Candidates from a set of 12 films that contain platinum are calculated in turn, with PBEsol in the unnamed code, until one has a surface energy within 0.070 J/m² of 2.345 J/m². Values of the mean nearest-neighbour distance from earlier calculations are given below for all candidates.

```
candidate,crystal structure,film,mean nearest-neighbour distance (Å)
Pt4SiGe(100),C2/m,10.0 Å,2.4102
Ni2Pt(001),Immm,7.7 Å,2.4830
GaPt(110),P2_13,6.9 Å,2.4865
MnFeNiPt(110),P4mm,11.4 Å,2.4672
Sc2Pt3Si2(010),Pbam,8.7 Å,2.5265
TiPt3(111),Cu3Au type,11.3 Å,2.6631
Ca2PtO4(100),Pbam,11.4 Å,2.0864
CoNiPtRu(110),P4mm,3.7 Å,2.4234
PtTeSe(10-10),P-3m1,17.0 Å,2.5752
Fe5Ni4Pt(110),P4/mmm,3.6 Å,2.4022
PtSn4(110),Ccce,5.6 Å,2.6736
Sc4GaPt3(11-20),R-3m,4.6 Å,2.6512
```

The choice is guided by earlier results for films that contain platinum. In these, a larger mean nearest-neighbour distance mostly accompanies a lower surface energy.

1. The first candidate is Fe5Ni4Pt(110). Its surface energy comes out as 2.592 J/m².
2. A value above the target calls for a larger mean nearest-neighbour distance. The choice is MnFeNiPt(110), whose mean nearest-neighbour distance is 2.4672 Å, and its result is 2.309 J/m².

The result matches the target of 2.345 J/m² within the tolerance. This crystal is the one looked for.